The question is which biaxial strain in the (100) plane brings the volume per atom of W2SeS3 (Cm) to 17.425 Å³, within 0.060 Å³. It is answered by GFN1-xTB calculations carried out with tblite. Runs are available at -2, -1, 0, +1 and +2 % and at no intermediate or further settings.

At −2 %, the first calculation gives 16.764 Å³.

The result so far is too low. Since stretching a crystal usually gives it more volume, the next run used 0 %, which gave 17.321 Å³.

The last step went in the right direction but not far enough, so the next run is at +2 %. It gives 17.888 Å³.

The target falls between the values at 0 % and +2 %. The intermediate setting +1 % gives 17.606 Å³.

No available setting meets the target. The neighbouring settings 0 % and +1 % give results on either side of 17.425 Å³, both outside the tolerance. 0 % comes closest with 17.321 Å³, and linear interpolation places the target at about +0.4 %.